Finding the pressure that gives Al3InAs4 (P2/m) the wanted density

The task is to find out at which pressure the density of Al3InAs4 (P2/m) equals 5.75 g/cm³, within 0.02 g/cm³, using calculations with PET-OMAD-S in UPET. The available settings are 0, 2.5, 5 and 7.5 GPa, and runs can only be done at these values.

We start at 0 GPa and get 5.30 g/cm³. The current result is too low. We can use what we know, namely that pressure raises the density, to pick 2.5 GPa as the next setting. It gives 5.47 g/cm³. With a straight line through the two latest results, we expect the target near 6.6 GPa. The nearest setting we have is 7.5 GPa, and there we get 5.74 g/cm³. That is close enough to the target of 5.75 g/cm³, so the search stops here after three runs.